Among 11 crystals of space group P4/mmm, a crystal with a Young's modulus of 63.07 GPa (tolerance 10.00 GPa) is sought. Candidates are calculated one after the other with PET-OMAD-S using UPET 0.3.1. The mean nearest-neighbour distance of each candidate is known from earlier calculations and is listed in the following table.

```
candidate   mean nearest-neighbour distance (Å)
ZrTaC2                                     2.26
ZrNbC2                                     2.27
NiCu2Hg                                    2.62
ZrMoN2                                     2.20
Mg2CdBiCl3                                 2.77
ScTiN2                                     2.16
ZrTiCN                                     2.21
LiLaAg2                                    3.11
ZrInN2                                     2.29
HfAlC2                                     2.22
CaLa                                       3.60
```

Earlier results for crystals of space group P4/mmm show that a larger mean nearest-neighbour distance mostly goes with a lower Young's modulus. This is used to guide the choice of candidates. A first calculation is made for CaLa, giving 16.80 GPa. As the value lies below the target, Mg2CdBiCl3 is selected, having a smaller mean nearest-neighbour distance of 2.77 Å. It gives 58.82 GPa. The target, 63.07 GPa, is met by this crystal, which is therefore the one sought.